# A screen of crystals of space group I-4 by formation energy

The task is to find, among 10 crystals of space group I-4, one with a formation energy of -0.5945 eV/atom, to within 0.0500 eV/atom. Each candidate is calculated separately with revPBE in SIESTA.

Earlier calculations give the volume per atom for every candidate, as listed below.

| candidate | volume per atom (Å³) |
|---|---|
| SnCO4 | 13.441 |
| ZrZnCu2S4 | 21.161 |
| SnSiO4 | 18.065 |
| Cu2ZnSnS4 | 21.427 |
| In2CdSe4 | 31.807 |
| ZrHfGe2O8 | 10.920 |
| Ga2CdSe4 | 28.408 |
| GaInCdSe4 | 29.815 |
| Si5GeN8 | 10.222 |
| GeSnO4 | 19.723 |

For crystals of space group I-4, previous results suggest a simple guide: where the volume per atom is larger, the formation energy is mostly higher as well. The candidates are picked with this in mind.

1. We begin with GeSnO4. Its formation energy comes out as -1.2239 eV/atom.
2. Because this is too low, we try Ga2CdSe4, which has a larger volume per atom (28.408 Å³), and obtain -0.6583 eV/atom.
3. A straight line through the last two results puts the target at a volume per atom of about 29.388 Å³. Of the candidates left, GaInCdSe4 comes nearest (29.815 Å³), and it gives -0.6422 eV/atom.

The search ends with this crystal, after three runs.